# Target volume per atom of WO3 (ReO3 type): search over share of W replaced by Mo

Calculations with PBEsol in CP2K were used to determine the share of W replaced by Mo at which the volume per atom of WO3 (ReO3 type) reaches 13.739 Å³, within 0.010 Å³. No settings other than 0, 33.3, 66.7 and 100 % were considered in the calculations.

At 66.7 %, the first run yields 13.711 Å³. The result lies below the target. To find the direction, a second run is performed at 33.3 %, which yields 13.648 Å³. As the last step led away from the target, 100 % is tried instead, on the other side, giving 13.774 Å³. The closest result, 13.711 Å³, was obtained with 66.7 %, but it lies outside the tolerance, as does the result for the other neighbouring setting. Of the two settings, 66.7 % and 100 %, neither reaches 13.739 Å³, which lies between their results. Linear interpolation gives about 82 %.